This search looks for the biaxial strain in the (110) plane giving KZnF3 (cubic perovskite) a mean nearest-neighbour distance of 2.2376 Å, with a tolerance of 0.0004 Å. Each run is a PET-OMat-S calculation in UPET. Only -1.2, 0, +1.2 and +2.4 % are on offer as run settings.

We begin at 0 %, which gives 2.2364 Å.

Current result too low. Physically, stretching a crystal usually moves its atoms apart. That points towards +2.4 %, which returns 2.2377 Å. That is within the tolerance of the target, so the search stops here after two runs.